# Adjusting biaxial strain in the (001) plane to reach a chosen band gap in AlGaCu2O4 (Pnnm)

Question: at which biaxial strain in the (001) plane does the band gap of AlGaCu2O4 (Pnnm) reach 1.84 eV, within 0.02 eV? Calculations with PBEsol in GPAW 26.7.0 are used to find out. Runs can be done only at -4.5, -3, -1.5 and 0 %.

First run at 0 %: 1.44 eV. First run used the outermost setting, and the value was too low. That leaves settings on one side only. Next: -1.5 %, which gives 1.58 eV. Drawing a straight line through the two latest results points to roughly -4.3 %. At -4.5 %, the nearest setting, the value is 1.83 eV. Target reached, and the search ends after three runs.